**Choosing one of the crystals of two elements by its minimum direct gap**

Among 13 crystals of two elements, I searched for the one whose minimum direct gap is 5.78 eV, with a tolerance of 0.20 eV. I calculated the minimum direct gap for each candidate in turn using r2SCAN+rVV10 in VASP 6.6.1. For the geometry of each crystal I used structures relaxed earlier with r2SCAN+D3(BJ). For every candidate the mean atomic mass was known beforehand, as shown in the table.

| candidate | structure | mean atomic mass (u) |
|---|---|---|
| Sb2S3 | C2/m | 67.9 |
| RuS2 | Pa-3 | 55.1 |
| AlCl3 | C2/m | 33.3 |
| ZrSe3 | P2_1/m | 82.0 |
| ZrSe2 | R-3m | 83.1 |
| LiCl | I4/mmm | 21.2 |
| CF4 | C2/c | 17.6 |
| InS | P-6m2 | 73.4 |
| GaTe | R3m | 98.7 |
| InTe | P-6m2 | 121.2 |
| Tl2O | R-3m | 141.6 |
| SnCl4 | P2/c | 52.1 |
| WS2 | P6_3/mmc | 82.7 |

My choice was guided by a trend in earlier results for crystals of two elements: those with a higher mean atomic mass mostly have a smaller minimum direct gap. For InTe, the first candidate, I got a minimum direct gap of 0.71 eV. Since the result was below the target, I moved to a lower mean atomic mass and tried RuS2 (55.1 u), which gave 1.12 eV. To bring the result up, I went to CF4, which has a lower mean atomic mass (17.6 u). Its result was 10.41 eV. The straight line through the two most recent results meets the target at a mean atomic mass of about 36.3 u. The nearest candidate still left was AlCl3 (33.3 u), which gave 5.92 eV. That meets the target of 5.78 eV within the tolerance, so this is the crystal I wanted, found after four runs.